## Matching a wanted bulk modulus within crystals that contain antimony

Candidates: 12 crystals that contain antimony. Target bulk modulus: 47 GPa, within 1 GPa. Method: PET-MAD-S 1.6+D3(BJ) in UPET, one candidate at a time. The mean nearest-neighbour distance of every candidate is known from earlier calculations. It is listed below.

| candidate | structure | mean nearest-neighbour distance (Å) |
|---|---|---|
| AlGa2Sb2As | Imm2 | 2.559 |
| Al3GaIn4Sb8 | I-4m2 | 2.704 |
| Al3GaSbAs3 | R3m | 2.470 |
| AlGa2Sb3 | P3m1 | 2.646 |
| Bi2Sb2Te2SeS3 | Pm | 2.789 |
| In2SbP | R3m | 2.631 |
| Al4SbAs3 | P-43m | 2.489 |
| Bi2Sb2Te2Se3S | Pm | 2.846 |
| Ga6SbAsP4 | Pm | 2.375 |
| BiSbTeSe2 | P2/m | 2.885 |
| BiSbS3 | R3m | 2.729 |
| Al2Ga2SbAs3 | Amm2 | 2.472 |

Earlier results for crystals that contain antimony show a trend. Those with a larger mean nearest-neighbour distance mostly have a lower bulk modulus. This guides the choice.

The opening candidate, AlGa2Sb3, yields 52 GPa. The result is too high. Next is Al3GaIn4Sb8, with a larger mean nearest-neighbour distance (2.704 Å). It gives 47 GPa. This crystal fits the requirement. No further candidates are needed.